Which of 8 crystals of three elements has a mean nearest-neighbour distance of 2.68 Å, within 0.03 Å? Candidates are run in turn with PBE in SIESTA 5.4.2.

For guidance, the mean atomic mass of each candidate is known and tabulated here.

<table>
<tr><th>candidate</th><th>structure</th><th>mean atomic mass (u)</th></tr>
<tr><td>In2TeN</td><td>R-3m</td><td>93</td></tr>
<tr><td>Zr2VZn3</td><td>R-3m</td><td>72</td></tr>
<tr><td>LiScF4</td><td>R-3m</td><td>21</td></tr>
<tr><td>Ga5In2P7</td><td>R3m</td><td>57</td></tr>
<tr><td>VSi5C6</td><td>P3m1</td><td>22</td></tr>
<tr><td>YNiCu</td><td>Imma</td><td>70</td></tr>
<tr><td>CuAuO4</td><td>Amm2</td><td>54</td></tr>
<tr><td>Mg2CdO3</td><td>I4/mmm</td><td>35</td></tr>
</table>

Among crystals of three elements, a higher mean atomic mass has mostly gone with a larger mean nearest-neighbour distance in earlier results, and the search uses this to choose the next candidate.

1. First candidate: LiScF4. Calculated mean nearest-neighbour distance: 2.12 Å.
2. Too low. Moving to a higher mean atomic mass, Ga5In2P7 (57 u) is calculated and yields 2.42 Å.
3. Fitting a straight line to the last two results gives a mean atomic mass near 88 u. In2TeN, with 93 u, is closest among those left and returns 2.67 Å.

This is the crystal that was looked for, and the search ends.